**Locating a specified lattice parameter a among crystals with the zinc-blende structure**

This memo records a search among 10 crystals with the zinc-blende structure for a lattice parameter a of 4.5398 Å within 0.1000 Å, calculating one candidate at a time with CHGNet 0.3.0 in the chgnet package. The mean atomic mass of each candidate is already known and is listed below.

```
candidate  mean atomic mass (u)
GaN                        41.9
TlBr                      142.1
InAs                       94.9
CdO                        64.2
SnC                        65.4
TaGe                      126.8
SiC                        20.0
ZnO                        40.7
TlI                       165.6
HfGe                      125.6
```

Among crystals with the zinc-blende structure, mean atomic mass and lattice parameter a mostly rise together in earlier results: a higher mean atomic mass goes with a larger lattice parameter a. The search uses this.

TlI is calculated first. Its lattice parameter a is 7.7995 Å. To bring the value down, a crystal with a lower mean atomic mass is taken: ZnO, at 40.7 u. Its result is 4.6300 Å. This is the crystal sought, and the search ends.